**Screening films that contain zinc for a target electron affinity**

Which of 10 films that contain zinc has an electron affinity of 3.0 eV, within 0.1 eV? The electron affinity is calculated with HSE06 in VASP, one candidate at a time. Geometries come from a prior relaxation with r2SCAN. For each candidate, the band gap from earlier calculations is as follows.

| candidate | crystal structure | film | band gap (eV) |
|---|---|---|---|
| MgZnCd3Te5(11-20) | R3m | 9.0 Å | 2.426 |
| ZnCdO2(11-20) | R3m | 6.9 Å | 2.203 |
| ZnHg2Te3(010) | Imm2 | 6.9 Å | 1.710 |
| ZnHgTeSe(11-20) | R3m | 4.3 Å | 2.585 |
| V2Zn2O7(110) | C2/m | 15.1 Å | 3.662 |
| ZnSnSb2(110) | I-42d | 8.9 Å | 0.585 |
| La2ZnNiO6(11-20) | R-3 | 5.5 Å | 1.570 |
| MgZnO2(11-20) | P3m1 | 9.8 Å | 3.754 |
| ZnO(110) | rock salt | 12.1 Å | 1.629 |
| ZnGeN2(11-20) | R3m | 4.8 Å | 1.604 |

For films that contain zinc, earlier results link a larger band gap mostly to a smaller electron affinity. The search uses this to choose candidates. The search starts with MgZnCd3Te5(11-20), whose electron affinity comes out as 3.5 eV. This is too high, so a crystal with a larger band gap comes next: ZnHgTeSe(11-20), with 2.585 eV. It gives 3.4 eV. Too high. Next is V2Zn2O7(110), whose band gap is larger at 3.662 eV, giving 4.9 eV. The result for V2Zn2O7(110) goes the wrong way, showing that band gap is not all that counts. The search continues. To bring the value down, MgZnO2(11-20) with a larger band gap (3.754 eV) is calculated next: 3.0 eV. This crystal meets the target 3.0 eV within the tolerance and ends the search after four runs.